### Crystals that contain titanium with a desired density of states near the Fermi level

PW91 calculations in Quantum ESPRESSO, one candidate at a time, are used to find which of 8 crystals that contain titanium reaches a density of states near the Fermi level of 0.623 states/eV per atom within 0.010 states/eV per atom. The calculations use structures previously relaxed with r2SCAN. The table gives the known mean atomic mass of every candidate.

| candidate | structure | mean atomic mass (u) |
|---|---|---|
| Ti4AlInN2 | P-6m2 | 45.16 |
| TiAlRu2 | P4/mmm | 69.25 |
| TiNbRu2 | P4/mmm | 85.73 |
| HfTiNb2N4 | Pmm2 | 58.52 |
| TiSi | Cmmm | 37.98 |
| Ti3NbSi4 | Pmmm | 43.61 |
| TiTaRu2 | P4/mmm | 107.74 |
| TiWN | P4/nmm | 81.90 |

Earlier results for crystals that contain titanium show that a higher mean atomic mass mostly goes with a higher density of states near the Fermi level, which guides the choice. First, HfTiNb2N4 is calculated: 0.451 states/eV per atom. Too low. A higher mean atomic mass is needed, so TiNbRu2 (mean atomic mass 85.73 u) is calculated, giving 0.794 states/eV per atom. Linear estimation suggests a mean atomic mass of about 72.16 u. Among those left, TiAlRu2 (69.25 u) is closest, with a result of 0.624 states/eV per atom. This crystal meets the target of 0.623 states/eV per atom, ending the search after three runs.